Calculations with PBE in CP2K were run on 17 crystals of space group Cmm2, one at a time, to find one whose mean nearest-neighbour distance reached 2.660 Å within 0.030 Å.

The mean atomic mass of each candidate was already known:

```
candidate    mean atomic mass (u)
TaNbW2S8                       75
GaIn3Sb2P2                     90
Al5Cu4Rh3                      58
TaWMo2Si8                      65
SiGePb2O8                      54
AlIn3Sb2As2                    96
Si2GeSnO8                      31
Cu3AsSe2S2                     61
Si5Sn2C                        49
TaNbW2O8                       64
HfSi2GeO8                      36
Al2In2Sb3As                    90
HfSiGeSnO8                     44
In8Te6SeS                     112
Ti2Ta2CN                       81
Zr3Ge2PbC2                     81
SiGeSn2O8                      39
```

The next candidate was chosen using earlier results for crystals of space group Cmm2, in which a higher mean atomic mass mostly came with a larger mean nearest-neighbour distance.

Run 1 was on HfSiGeSnO8. The mean nearest-neighbour distance came to 1.886 Å.

Below target, so the search went to AlIn3Sb2As2, whose mean atomic mass of 96 u is higher. Result: 2.650 Å.

The value fell within the tolerance, so the search ended with this crystal.